In this example we have 12 crystals of space group P-6m2 and want to find one whose density is 4.225 g/cm³, within 0.100 g/cm³. The density is calculated for one candidate at a time, using PBE in VASP. The table below gives the mean atomic mass of each candidate, a value we already know before the search begins.

| candidate | mean atomic mass (u) |
|---|---|
| Al2W3 | 121.10 |
| Ca2PbB | 74.54 |
| Ga2SnSe3 | 82.51 |
| Sn3TeO2 | 85.95 |
| ZnH2 | 22.47 |
| AgSn2SeI3 | 114.99 |
| SiB5 | 13.69 |
| Sc2AlP3 | 34.97 |
| Sc2SiF2 | 31.20 |
| TiPdSe4 | 78.36 |
| Nb2WS2 | 86.75 |
| In2BAs3 | 77.54 |

We can let earlier results guide the search. Among crystals of space group P-6m2, those with a higher mean atomic mass have mostly also shown a higher density.

Our first choice is Sn3TeO2. Its density turns out to be 6.587 g/cm³.

This is too high, so we next try a crystal with a lower mean atomic mass: Sc2AlP3, whose mean atomic mass is 34.97 u. It gives 3.337 g/cm³.

This is too low, so we next try a crystal with a higher mean atomic mass: Ca2PbB, whose mean atomic mass is 74.54 u. It gives 4.323 g/cm³.

That is close enough to 4.225 g/cm³, which makes this crystal the one we wanted. We needed three runs to find it.